Target: a mean nearest-neighbour distance of 2.521 Å for CoNi2Pd3 (Amm2), within 0.001 Å. The biaxial strain in the (001) plane is varied. Runs use PBEsol in VASP 6.6.1. Runs are available only at 0, +1, +2 and +3 %.

Starting at 0 % gives 2.541 Å. First run: extreme setting, value too high. Remaining settings lie on one side. Run at +1 % gives 2.531 Å. A linear estimate from the last two runs puts the target at about +2.0 %. The next run is at +2 %, the nearest setting. Result: 2.521 Å. That is close enough to 2.521 Å. Search done after three runs.